## Finding the pressure that gives KScRu2O6 (P4/mmm) a chosen mean nearest-neighbour distance

The task here is to find the pressure that brings the mean nearest-neighbour distance of KScRu2O6 (P4/mmm) to 2.0658 Å, with a tolerance of 0.0020 Å. The answer comes from calculations with MACE-MPA-0 using MACE. Calculations are available only at the following settings: 0, 3, 6 and 12 GPa.

A first run at 0 GPa yields 2.0997 Å. The value so far is too high. Since pressure usually brings the atoms closer together, the next setting should lie on the side this indicates, so we try 6 GPa. It gives 2.0821 Å. A straight line through the last two runs reaches the target at about 11.6 GPa. The nearest available setting is 12 GPa, which gives 2.0667 Å. The search therefore ends after three runs, since the result is within the tolerance.